# Setting pressure to reach a chosen mean nearest-neighbour distance in GaCuO2 (P3m1)

At which pressure does the mean nearest-neighbour distance of GaCuO2 (P3m1) reach 1.901 Å, within 0.001 Å? This is determined here through SevenNet-l3i5 calculations in SevenNet. Results can be obtained at 0, 2, 4 and 6 GPa. Intermediate or additional settings are not available.

Starting at 0 GPa, the value obtained is 1.908 Å. At this stage the result is too high. It is known that pressure usually brings the atoms closer together. The search therefore moves to 2 GPa, where the value is 1.901 Å. The value is sufficiently close to the target of 1.901 Å, and the search is complete after two runs.